Band gap of TiSnPb2O6 (I4mm) as a function of biaxial strain in the (001) plane

For TiSnPb2O6 (I4mm), the biaxial strain in the (001) plane is varied until the band gap is within 0.01 eV of 2.23 eV. The runs use LDA in CP2K. The calculations use geometries relaxed earlier with r2SCAN. Only the following settings can be computed: -0.8, 0, +0.8 and +1.6 %.

Starting at 0 %, the result is 2.31 eV.

Since the result is too high and the direction of change is unknown from one point, a run at +0.8 % is added. It yields 2.28 eV.

Fitting a straight line to the last two results puts the target near +2.13 %. The run is made at +1.6 %, the nearest available setting, giving 2.23 eV.

With this result the target of 2.23 eV is met within the tolerance, after three runs in total.